Screening of crystals of space group Fm-3m for a target longitudinal speed of sound

The target is a longitudinal speed of sound of 5.2 km/s, with a tolerance of 0.2 km/s, and the candidates are 12 crystals of space group Fm-3m. Their longitudinal speed of sound is calculated individually with PBE in GPAW 26.7.0. From earlier calculations, the volume per atom of the candidates is as follows.

| candidate | volume per atom (Å³) |
|---|---|
| RbKMn2F6 | 15.775 |
| Cs2NaYF6 | 19.366 |
| Ba2TiTaO6 | 13.632 |
| K2NbBiO6 | 13.927 |
| Ba2NbBiO6 | 16.274 |
| Cs2SnBr6 | 39.508 |
| Ba2TiSnO6 | 13.792 |
| Cs2PbCl6 | 35.032 |
| Sr2HfGeO6 | 12.751 |
| Cs2SrPbF6 | 23.027 |
| CaTa2O6 | 13.878 |
| CaV2O6 | 11.683 |

Within crystals of space group Fm-3m, those with a larger volume per atom have in earlier results mostly shown a lower longitudinal speed of sound. The next candidate is chosen with this in mind.

Starting with CaV2O6, one obtains 9.3 km/s.

This is too high, so a crystal with a larger volume per atom is taken next: Cs2SrPbF6, with a volume per atom of 23.027 Å³. It gives 3.6 km/s.

The last two results, connected by a straight line, point to a volume per atom of about 19.843 Å³. The next candidate is therefore Cs2NaYF6, whose volume per atom of 19.366 Å³ is closest. Its result is 3.5 km/s.

Contrary to expectation, the calculation for Cs2NaYF6 moves the result away from the target. The volume per atom is therefore not decisive by itself. The search is continued. Being below the target, the result points to a crystal with a smaller volume per atom. For Sr2HfGeO6, with 12.751 Å³, the calculation gives 6.7 km/s.

By a linear estimate, the target corresponds to a volume per atom of about 15.852 Å³. The candidate nearest to this, RbKMn2F6 at 15.775 Å³, yields 5.1 km/s.

The search ends with RbKMn2F6, which gives 5.1 km/s and thus meets the target of 5.2 km/s.